I ran HSE06+D3(BJ) in VASP to find the thickness of a film with (0001) faces at which SiO2 (P3_121) reaches an electron affinity of 4.216 eV. The tolerance was 0.010 eV. Before these calculations, the structures were relaxed with PBEsol. Any run would have to use one of 5.5, 9.1, 12.7 and 16.4 Å.

Starting at 9.1 Å, I got 4.118 eV. The result falls short of the target. One run can't tell me which way to move, so I tried 16.4 Å as well. It came out at 4.004 eV.

The last step moved the result away from the target. 5.5 Å, on the opposite side, gives 4.216 eV. This is close enough to 4.216 eV. The search ends after three runs.